The question here is at which share of Ti replaced by Hf the volume per atom of Ba2SrTi3O9 (Cmmm) reaches 13.7 Å³, within 0.1 Å³. Calculations with PBE in GPAW answer it. Keep in mind that we can only run the calculations at 0, 33.3, 66.7 and 100 %, so the answer has to be one of those settings.

Starting at 100 %, the value is 14.8 Å³. Starting at an extreme setting has a useful consequence here: the value was too high, so every remaining candidate lies on the same side. The next run used 66.7 % and returned 14.1 Å³.

The last two points, joined by a straight line, hit the target at about 48 %. The nearest setting to that is 33.3 %, which comes out at 13.5 Å³. Neither 33.3 % nor 66.7 % gives a value within the tolerance, although the target of 13.7 Å³ lies between their results and they are adjacent settings. The closest is 33.3 %, with 13.5 Å³. A linear estimate places the target at about 44 %.